### Selection of a crystal from crystals that contain zinc for a set band gap

To identify which of 13 crystals that contain zinc had a band gap of 2.286 eV within 0.100 eV, the candidates were calculated individually with LAK in VASP. Before these calculations, the structures were relaxed with r2SCAN. The following table gives the mean atomic mass of each candidate, which was known before the search began.

| candidate | structure | mean atomic mass (u) |
|---|---|---|
| Zn4HgTe5 | I-4 | 110.01 |
| ScTaZnPt | P4mm | 121.59 |
| Zn5CdO6 | P3m1 | 44.61 |
| Zn2SnO4 | Pbam | 44.78 |
| HfZn2SiO6 | P2_1/c | 43.33 |
| ZnIn2S4 | Aem2 | 60.47 |
| ZnSn4Te5 | I4/mmm | 117.82 |
| ZnS | zinc blende | 48.72 |
| ZnHgS2 | P-4m2 | 82.52 |
| MgZnCu6 | P4/mmm | 58.87 |
| ZnAg2GeTe4 | I-4 | 108.02 |
| MgZn4S5 | R3m | 44.61 |
| ZnIn2S4 | I-4 | 60.47 |

In earlier results for crystals that contain zinc, crystals whose mean atomic mass was higher mostly had a smaller band gap. Candidates were chosen with this in mind.

ZnAg2GeTe4 was calculated first, and its band gap was found to be 0.601 eV. Being too low, the result led to the choice of ZnIn2S4 (Aem2), a crystal with a lower mean atomic mass of 60.47 u, which yielded 2.293 eV. With this result the search was complete, as the crystal met the target.